### Matching a required Fermi velocity within a set of crystals that contain hafnium

The objective was a Fermi velocity of 3.8 ×10⁵ m/s, within 0.2 ×10⁵ m/s, from one of 15 crystals that contain hafnium. Candidates were calculated one after another in SIESTA with AM05. The volume per atom of each candidate was already known from earlier calculations and is listed below.

```
candidate,volume per atom (Å³)
HfN (rock salt),11.411
YHfRu2 (P4/mmm),17.672
Hf2Cu (I4/mmm),17.880
ZrHfSiB (P4/mmm),16.448
HfCu (CsCl type),16.163
HfSi (Cmmm),16.943
HfAu (CsCl type),18.839
Hf2Ag (I4/mmm),19.794
HfSi2 (fluorite),19.602
ZrHfSiC (P4/mmm),15.646
HfTaC2 (P4/mmm),11.485
HfW (P4/mmm),18.174
Hf2Hg (I4/mmm),20.558
ZrHf (WC type),22.120
HfInCu2 (Heusler),15.693
```

Earlier results for crystals that contain hafnium showed that those with a larger volume per atom mostly had a lower Fermi velocity. This trend was used to choose the next candidate.

The first candidate was HfW, with a Fermi velocity of 4.8 ×10⁵ m/s. To bring the value down, a larger volume per atom was needed. HfSi2, at 19.602 Å³, was calculated and returned 5.3 ×10⁵ m/s. Against expectation from the volume per atom, the result for HfSi2 moved away from the target. The search was continued. With the result too high, the search moved to a larger volume per atom: ZrHf (22.120 Å³), which gave 3.1 ×10⁵ m/s. The last two results, joined by a straight line, indicated a volume per atom of roughly 21.319 Å³. The next candidate was Hf2Hg (20.558 Å³), giving 3.8 ×10⁵ m/s. The requirement was met, and no further crystals were examined.